This section determines the share of Si replaced by Ge at which the volume per atom of CoSi2 (fluorite) reaches 14.10 Å³, within 0.10 Å³. The answer is obtained from r2SCAN calculations in VASP 6.6.1. The available runs are restricted to the settings 0, 25, 50, 75 and 100 %.

The first run, at 0 %, gives 12.50 Å³.

Because the initial run was made at the extreme setting and its value was too low, the search could continue in one direction only. At 50 % the value is 13.46 Å³.

A linear estimate from the last two runs places the target near 83 %. The closest setting available, 75 %, yields 14.04 Å³.

This meets the target: at 75 %, the result is 14.04 Å³.